This protocol describes a search for the pressure at which the bulk modulus of AlCo (CsCl type) equals 193 GPa within 3 GPa. All runs use PET-OMAD-S in UPET. Each run must use one of the settings 0, 3, 6, 9 and 12 GPa. Other settings are not available.

At 0 GPa, the first calculation gives 180 GPa. We started at the edge of the range of settings, and the value obtained there falls short of the target. This leaves only one side open. The second step therefore takes 6 GPa, and the calculation returns 206 GPa.

Drawing a straight line through the last two results, we expect the target near 3.0 GPa. The closest setting we can use is 3 GPa. It gives 193 GPa. The result is within the tolerance, which completes the search. In total we made three runs.